A target effective hole mass among crystals of space group P6_3/mmc

The target is an effective hole mass of 2.415 mₑ, with a tolerance of 0.080 mₑ, among 11 crystals of space group P6_3/mmc. Each candidate is calculated in turn with PBE in Quantum ESPRESSO 7.5.

Earlier calculations give the minimum direct gap for every candidate, as listed here.

| candidate | minimum direct gap (eV) |
|---|---|
| CsMgCl3 | 5.10 |
| NaS | 1.21 |
| KMnI3 | 1.77 |
| AlAuS2 | 1.87 |
| LiO | 2.07 |
| ScTlS2 | 1.69 |
| AlAuSe2 | 1.10 |
| Hf2SN2 | 2.02 |
| ScN | 1.17 |
| Li3Sb | 1.82 |
| LiAlC | 1.82 |

For crystals of space group P6_3/mmc, earlier results suggest that the effective hole mass is mostly larger where the minimum direct gap is larger. Candidates are chosen with this in mind. A first calculation for ScTlS2 yields an effective hole mass of 0.344 mₑ. Since the value is below the target, a candidate with a larger minimum direct gap is chosen: CsMgCl3, at 5.10 eV. Its result is 2.372 mₑ. This crystal is the one that was looked for, found after two runs.